# Share of In replaced by Al as a means of setting the bulk modulus of InN (zinc blende)

The aim is to find the share of In replaced by Al that brings the bulk modulus of InN (zinc blende) to 184.38 GPa with a tolerance of 3.00 GPa. Calculations are carried out at the PBEsol level in VASP. Runs are available exclusively at 0, 25, 50, 75 and 100 %, and no intermediate settings were examined.

At 25 %, the first run returns 150.35 GPa. The value is too low. Since one run alone does not show which way to proceed, a further run is made at 75 %, which yields 182.98 GPa. At 75 %, the value of 182.98 GPa lies within tolerance, concluding the search after two runs.